Screening crystals of space group Cm that contain selenium for a wanted band gap

Out of 12 crystals of space group Cm that contain selenium, we want the one with a band gap of 1.72 eV within 0.07 eV. The band gap comes from HSE06@PBE calculations in GPAW, done candidate by candidate. The atomic positions and cell shapes used here were obtained earlier with r2SCAN. Below is the mean atomic mass of each candidate, known before the search starts.

| candidate | mean atomic mass (u) |
|---|---|
| Zn4Se3S | 66.31 |
| Zn2SeS | 60.45 |
| ZnIn2TeSe3 | 94.22 |
| Cd6Te5Se | 115.95 |
| Cd5SeS4 | 76.93 |
| Ge2PbTe2Se | 114.44 |
| ZnCd3TeSe2S | 90.03 |
| Ge8Te5Se3 | 91.00 |
| Zn2PbTe2Se | 112.02 |
| Cd2TeSe | 107.85 |
| Bi3SbTe5Se | 146.57 |
| MgZn2Te2Se | 81.54 |

Earlier results tell us that for crystals of space group Cm that contain selenium, the band gap is mostly smaller when the mean atomic mass is higher. That guides the choice here. We start with Zn2SeS, which gives 2.70 eV. The result is above the target. We move to a higher mean atomic mass and pick Ge8Te5Se3 (91.00 u), which gives 0.53 eV. From the two latest results, a straight line gives a mean atomic mass of roughly 74.25 u. Among those left, Cd5SeS4 is nearest with 76.93 u, and its result is 1.74 eV. That is close enough to 1.72 eV, and this crystal is the one we were after.